The question addressed here is which shear strain between [1-100] and [0001] gives Au (hcp) a Fermi velocity of 12.71 ×10⁵ m/s, to within 0.01 ×10⁵ m/s. Runs are carried out with PBE in Quantum ESPRESSO. Runs may be carried out at 0, +1.8, +3.6 and +5.4 %, and at no other settings.

Starting at 0 % yields 12.83 ×10⁵ m/s.

Next is +1.8 %, which gives 12.77 ×10⁵ m/s. It was chosen because the first run, at an extreme of the range, gave a value above the target, so only one side of the range was left to search.

On a linear estimate from the two most recent runs, the target lies near +3.6 %. A run at +3.6 %, the nearest available setting, gives 12.71 ×10⁵ m/s.

This is within tolerance of the target, so the search ends here.